For NiSi2 (fluorite), we search for the shear strain between [001] and [110] that yields a mean nearest-neighbour distance of 2.313 Å, allowing a deviation of 0.001 Å. Each trial is a calculation with PET-OMAD-S in UPET. For this question we are restricted to runs at 0, +1.5, +3 and +4.5 %.

At +1.5 %, the initial run gives a value of 2.329 Å. Because the value exceeds the target and one point alone does not reveal the trend, we add a run at +3 %, which yields 2.321 Å.

Drawing a straight line through the two latest results, we expect the target near +4.5 %. We therefore run at +4.5 %, the closest setting available, and obtain 2.313 Å. This lies within the tolerance of the target, so the search ends here.